Among 13 crystals that contain lanthanum, I looked for a band gap of 2.11 eV to within 0.20 eV, calculating one candidate at a time with LDA in FLEUR MaX-R8.1. All structures were first relaxed with PBEsol, and the calculations start from those.

For every candidate, the mean atomic mass is already known:

| candidate | structure | mean atomic mass (u) |
|---|---|---|
| KLaS2 | R-3m | 60.53 |
| LaGdPd4 | F-43m | 120.31 |
| LaOF | P4/nmm | 57.97 |
| La2ScInO6 | P2_1/c | 53.36 |
| La3InN | Pm-3m | 109.11 |
| LaInAu2 | Heusler | 161.92 |
| LaNi2 | P6/mmm | 85.43 |
| La2SO2 | P-3m1 | 68.38 |
| RbLaSe2 | R-3m | 95.58 |
| LaI | NiAs type | 132.91 |
| LaCl3 | P6_3/m | 61.31 |
| LaFeO3 | cubic perovskite | 48.55 |
| La5LuO9 | R3 | 67.57 |

Among crystals that contain lanthanum, earlier results suggest that a higher mean atomic mass mostly goes with a smaller band gap. That gave me a way to choose.

I began with LaCl3 and got 3.83 eV. The value is too high, so the next candidate has a higher mean atomic mass: RbLaSe2, at 95.58 u, giving 2.12 eV. That meets the target of 2.11 eV, so this crystal is the one.